### Searching crystals that contain hafnium for a given density

The goal is to find, among 13 crystals that contain hafnium, a crystal whose density is 12.795 g/cm³ to within 0.200 g/cm³. The density was computed with PBEsol in Quantum ESPRESSO, candidate by candidate.

Here are the candidates with their known mean atomic mass:

| candidate | structure | mean atomic mass (u) |
|---|---|---|
| Hf2Ti3C2N3 | Cm | 56.66 |
| HfTa2V2C5 | Immm | 70.23 |
| ZrHfSe4 | P-4m2 | 97.60 |
| SrHfSi3O9 | P-6c2 | 35.31 |
| Hf3C2N | Immm | 95.58 |
| Zr2Hf3NO4 | R3m | 79.59 |
| HfGeO4 | P2/c | 52.52 |
| BaHf2SnO6 | Pmm2 | 70.90 |
| ZrHf4N5 | I4/mmm | 87.52 |
| ZrHf4C4N | Imm2 | 86.72 |
| HfCrN2 | Pmm2 | 64.62 |
| HfNb2WN4 | P-6m2 | 75.52 |
| ZrHf2NbN4 | P-6m2 | 74.64 |

Looking at earlier results for crystals that contain hafnium, those with a higher mean atomic mass tend to have a higher density. I used that to pick candidates. HfTa2V2C5 comes first, at 11.257 g/cm³. The value falls short, so the search moves to a higher mean atomic mass. Zr2Hf3NO4, with 79.59 u, comes out at 11.378 g/cm³. That's too low, so next is a crystal with a higher mean atomic mass: ZrHf4N5, at 87.52 u. It gives 12.691 g/cm³. This one meets the target of 12.795 g/cm³, so the search ends here after three runs.